## Ionisation energy across films with (110) faces that contain oxygen: looking for a match

Using PBEsol in SIESTA 5.4.2, I compute the ionisation energy of one candidate after another among 8 films with (110) faces that contain oxygen until one is at 5.9 eV to within 0.1 eV.

I collected the mean nearest-neighbour distance of the candidates from earlier calculations:

| candidate | crystal structure | film | mean nearest-neighbour distance (Å) |
|---|---|---|---|
| SiO2(110) | – | 12 Å, O at the surface | 1.616 |
| Si4SeO7(110) | – | 12 Å, Se at the surface | 1.673 |
| ZnO(110) | zinc blende | 6.5 Å | 1.909 |
| MgZnO2(110) | P4/mmm | 8.4 Å | 2.111 |
| CaSO4(110) | F-43m | 6.0 Å | 1.619 |
| CdPdO2(110) | Pmna | 3.5 Å | 1.998 |
| Si4SO7(110) | – | 12 Å, S at the surface | 1.661 |
| BiVO4(110) | I4_1/amd | 7.7 Å | 1.827 |

Earlier results for films with (110) faces that contain oxygen show that those with a larger mean nearest-neighbour distance mostly have a lower ionisation energy. I use this to choose the next candidate.

Candidate 1 is BiVO4(110). Result: 7.4 eV. That is too high, so next is a crystal with a larger mean nearest-neighbour distance: MgZnO2(110), at 2.111 Å. It gives 4.4 eV. The linear estimate from the last two results is a mean nearest-neighbour distance of about 1.969 Å. The closest remaining candidate is CdPdO2(110), at 1.998 Å, which gives 5.5 eV. The last two results point, along a straight line, to a mean nearest-neighbour distance near 1.957 Å. I ran ZnO(110), whose mean nearest-neighbour distance is 1.909 Å, and got 5.9 eV. That matches 5.9 eV within tolerance, so I have my crystal.